The goal is an in-plane stress of -1.92 GPa for BaSi2 (CdI2 type), with a tolerance of 0.20 GPa, and the setting we vary is the biaxial strain in the (10-10) plane. Each run is an HSE06 calculation in the unnamed code. We can only run the calculation at a fixed set of settings, namely -1.5, -0.75, +0.75 and +1.5 %.

Starting at -0.75 %, the result is -0.88 GPa.

The value so far is too high. We know that more stretching needs more tensile stress, so the next setting should lie on the side that corrects this. That points to -1.5 %, which gives -1.82 GPa. This is close enough to the target of -1.92 GPa, and we can stop.